Which of 15 point defects in crystals that contain tellurium has a change in volume per atom of 1.897 %, within 0.200 %? The candidates are calculated one by one with PET-OMAD-S in UPET.

The following table lists the distance to the site's neighbours of the candidates, taken from earlier calculations.

\begin{tabular}{lrrr}
\hline
candidate & crystal structure & defect & mean distance to neighbours (Å) \\
\hline
Ag2Te & P2\_1/c & I-doped, cell of 24 atoms & 3.07 \\
GaCuTe2 & I-42d & 25\% Ge & 2.74 \\
Hg4Te3Se & P-43m & As-doped, cell of 32 atoms & 2.56 \\
HgTe & P3\_121 & Bi-doped, cell of 24 atoms & 2.91 \\
Hg2TeSe & R3m & Ga-doped, cell of 28 atoms & 2.59 \\
GaInTe2 & P4/mmm & 25\% Pb & 3.09 \\
PtBiTe & P2\_13 & 25\% W & 2.51 \\
ScTe & P6\_3/mmc & 6.25\% Zr & 2.92 \\
VAg3Te4 & P-43m & 6.25\% Bi & 2.74 \\
PdTeSe & P3m1 & Br-doped, cell of 27 atoms & 2.68 \\
Ga4SnSb2Te & I-42m & Al-doped, cell of 32 atoms & 2.67 \\
ZrSn3Te8 & R-3m & 6.25\% As & 2.75 \\
ZnCdHg2Te4 & I-4 & Bi-doped, cell of 32 atoms & 3.02 \\
Lu8Te & P-62m & La-doped, cell of 27 atoms & 3.48 \\
MgZn2Te2Se & Cm & 16.7\% Cl & 2.93 \\
\hline
\end{tabular}

Among point defects in crystals that contain tellurium, a larger distance to the site's neighbours has mostly gone with a larger change in volume per atom in earlier results, and the search makes use of this.

The first crystal calculated is GaInTe2 with 25% Pb, with the result 2.356 %. This is too high, so a crystal with a smaller distance to the site's neighbours is taken next: Bi-doped ZnCdHg2Te4, whose distance to the site's neighbours is 3.02 Å. It gives 2.059 %. This identifies the crystal sought, after two runs.